Calculations with revPBE in GPAW, done for one candidate at a time, are used to find which of 10 crystals of two elements has a mean nearest-neighbour distance of 2.45 Å, within 0.03 Å. Already available for all candidates is the mean atomic mass, listed here.

```
candidate             mean atomic mass (u)
Si3Pb (P-4m2)                           73
SiGe (wurtzite)                         50
VH (rock salt)                          26
TaAl2 (fluorite)                        78
SiC (NiAs type)                         20
TaGe (zinc blende)                     127
Zr3Ag (Cu3Au type)                      95
W2Mo (I4/mmm)                          155
MoGe2 (I4/mmm)                          80
Mg2Pt (antifluorite)                    81
```

Guiding the choice is a trend seen in earlier results for crystals of two elements: a higher mean atomic mass mostly goes with a larger mean nearest-neighbour distance.

Starting with Si3Pb, the calculation gives 2.49 Å. For SiGe, chosen for its lower mean atomic mass of 50 u after a result that was too high, the calculation gives 2.44 Å. This is the crystal that was looked for, and the search ends here.